At which pressure does the density of TiSnPbC (Pmm2) reach 7.81 g/cm³, within 0.02 g/cm³? Calculations with LDA in SIESTA answer this. Only the settings 0, 1, 2 and 3 GPa are available for runs.

First, a run at 0 GPa. It gives 7.56 g/cm³.

The value so far is too low. It is known that pressure raises the density. The next run therefore used 2 GPa and gave 7.75 g/cm³.

A linear estimate from the last two runs points to about 2.6 GPa. We run the closest setting, 3 GPa, and get 7.84 g/cm³.

Two neighbouring settings, 2 GPa and 3 GPa, bracket the target of 7.81 g/cm³. Their results both fall outside the tolerance. No other settings lie between them. The best is 3 GPa, with 7.84 g/cm³. Interpolating in a straight line gives about 2.7 GPa.